**Finding the strain along [001] under uniaxial stress that gives GaSb (zinc blende) a chosen mean nearest-neighbour distance**

For GaSb (zinc blende), the mean nearest-neighbour distance should reach 2.6427 Å, within 0.0004 Å. The task is to find the strain along [001] under uniaxial stress at which this happens. Each run is a PBEsol calculation in GPAW 26.7.0. The set of possible settings is -1.6, -0.8, 0, +0.8 and +1.6 %, and no others can be run.

The first run, at +0.8 %, gives 2.6492 Å. So far the result is too high. Since stretching a crystal usually moves its atoms apart, the next setting should be -0.8 %. The run with -0.8 % gives 2.6439 Å.

The result is closer to the target, but not close enough. I continued in the same direction to -1.6 %. There the result is 2.6417 Å. The settings -1.6 % and -0.8 % are neighbours. The target of 2.6427 Å lies between their results. Neither result is within the tolerance. The closest one is -1.6 %, with 2.6417 Å. A straight line between the two results reaches the target at about -1.24 %.